At which biaxial strain in the (0001) plane does the mean nearest-neighbour distance of HfTi4Se10 (P-3m1) reach 2.5580 Å, within 0.0010 Å? Runs with PBE+D3(BJ) in VASP answer this. Runs are restricted to -1.5, -0.75, 0, +0.75 and +1.5 %, and the search is confined to these settings.

Starting at 0 %, the result is 2.5677 Å.

It is known that stretching a crystal usually moves its atoms apart. Because the current value is too high, the next run used −0.75 % and obtained 2.5625 Å.

The last two runs, joined by a straight line, point to about −1.40 %. At −1.5 %, the nearest available setting, the result is 2.5576 Å.

This is within the tolerance. The search is complete after three runs.